# Finding a crystal with a chosen ionisation energy among films with (001) faces

Here we ask which of 14 films with (001) faces comes within 0.20 eV of an ionisation energy of 7.78 eV. Calculations with HSE06@PBE in GPAW 26.7.0 are run for one candidate after another. The structures used here come from an earlier relaxation with PBEsol. Here are the values of band gap for the candidates, known from earlier calculations.

| candidate | crystal structure | film | band gap (eV) |
|---|---|---|---|
| KI(001) | rock salt | 7.0 Å | 4.98 |
| CaSeO4(001) | I4_1/a | 8.7 Å | 5.57 |
| LiInO2(001) | I4_1/amd | 9.3 Å | 2.31 |
| HfSO(001) | P2_13 | 8.4 Å | 3.31 |
| NaBr(001) | rock salt | 11.8 Å | 5.39 |
| YGaO3(001) | C2/m | 6.0 Å | 3.82 |
| RuSe2(001) | Pa-3 | 5.9 Å | 1.20 |
| SiGe(001) | C2/m | 20.1 Å, H-capped | 1.39 |
| ZrNF(001) | P2_1/c | 10.6 Å | 2.45 |
| CaSe(001) | rock salt | 11.8 Å | 3.26 |
| RbLiF2(001) | C2/c | 11.6 Å | 7.08 |
| AlGaInN3(001) | P2_1 | 14.7 Å | 2.82 |
| CdS2(001) | Pa-3 | 6.3 Å | 2.20 |
| ZrGeO4(001) | I4_1/a | 10.5 Å | 5.76 |

For films with (001) faces, earlier results point to a simple trend: the band gap and the ionisation energy tend to rise together, so a larger band gap mostly means a higher ionisation energy. That trend guides our choice. We begin with CaSeO4(001), which gives 8.97 eV. That is too high, so next we take a crystal with a smaller band gap: YGaO3(001), whose band gap is 3.82 eV. It gives 7.66 eV. This is the crystal we were looking for.